Which of 14 crystals of space group P-42_1m has a volume per atom of 14.557 Å³, within 0.100 Å³? The volume per atom is calculated for one candidate at a time with CHGNet 0.3.0 in the chgnet package. As a guide, the known values of the mean atomic mass are listed below for each candidate.

```
candidate  mean atomic mass (u)
WO3                       57.96
AlPO4                     20.33
NbVO4                     34.64
SiGeO4                    27.45
TaNbO4                    56.31
AlSbO4                    35.46
NbAlO4                    30.65
HfTiO4                    48.39
WSiO4                     45.99
SnSiO4                    35.13
GeSnO4                    42.56
TaAlO4                    45.32
IrWO4                     73.34
TiVO4                     27.13
```

For crystals of space group P-42_1m, earlier results indicate that the volume per atom is mostly larger when the mean atomic mass is higher. The search makes use of this.

The first candidate is TiVO4, with a volume per atom of 10.508 Å³.

Because this is too low, the search moves to WO3, a crystal with a higher mean atomic mass of 57.96 u. Its result is 14.492 Å³.

No further crystals need to be examined, since this one meets the target within the tolerance.